At which thickness of a hydrogen-capped film with (010) faces does the ionisation energy of Si3Sn (Fmm2) reach 4.727 eV, within 0.030 eV? optB88-vdW calculations in CP2K answer this. Calculations are available only at the following settings: 4.8, 9.6, 14.5 and 19.3 Å.

The run at 19.3 Å comes first and gives 4.498 eV. Since the first run sat at the edge of the available settings and fell short, the next run uses 9.6 Å from the remaining side. The result is 4.709 eV. With this value inside the tolerance, the search is complete after two runs.